We sought, among 12 crystals that contain zirconium, a crystal with a transverse speed of sound of 0.887 km/s, within 0.100 km/s. The transverse speed of sound was calculated for one candidate at a time with PET-OMat-S in UPET 0.3.1. The table below gives the volume per atom of each candidate, taken from earlier calculations.

\begin{tabular}{lrr}
\hline
candidate & structure & volume per atom (Å³) \\
\hline
Zr8N5 & P-4m2 & 15.018 \\
ZrNb4N5 & R-3m & 11.256 \\
SrZrBi2 & R-3m & 32.481 \\
Zr2Nb2MoC5 & R-3m & 11.819 \\
ZrGe5Pb4 & I-4 & 32.824 \\
ZrSiS & P4/nmm & 17.129 \\
Zr2Hf4C5N & Pm & 12.571 \\
ZrZn & CsCl type & 18.631 \\
Zr4Co4Sb3As & P-43m & 18.358 \\
ZrHf2CN2 & P-3m1 & 12.126 \\
ZrTi2N3 & Cmmm & 10.600 \\
ZrSi4GeN8 & I-4 & 11.026 \\
\hline
\end{tabular}

For crystals that contain zirconium, earlier calculations indicate that the transverse speed of sound is mostly lower where the volume per atom is larger. This relation informed the order in which candidates were examined. Starting with Zr2Nb2MoC5, the calculated transverse speed of sound is 4.615 km/s. As the result exceeds the target, we turned to SrZrBi2, whose volume per atom is larger (32.481 Å³). The calculated value is 1.511 km/s. Since the result is too high, a candidate with a larger volume per atom was selected, namely ZrGe5Pb4 (32.824 Å³), which gives 0.900 km/s. This is the crystal sought, identified after three runs.